Finding the pressure that gives MgPbS2 (P3m1) its target volume per atom

This memo tracks a search: for MgPbS2 (P3m1), what pressure brings the volume per atom to 27.1 Å³ within 0.2 Å³? Each run uses r2SCAN in GPAW. For this study, runs are limited to 0, 2, 4 and 8 GPa, with nothing in between.

Our first run is at 0 GPa. It comes out at 28.2 Å³. So far the result is too high. We know that pressure lowers the volume per atom, so that points to 2 GPa as the next setting. It gives 27.0 Å³. The search ends here, since this is within the tolerance. Total: two runs. Exactly 27.1 Å³ would fall at about 1.83 GPa, going by interpolation between the runs.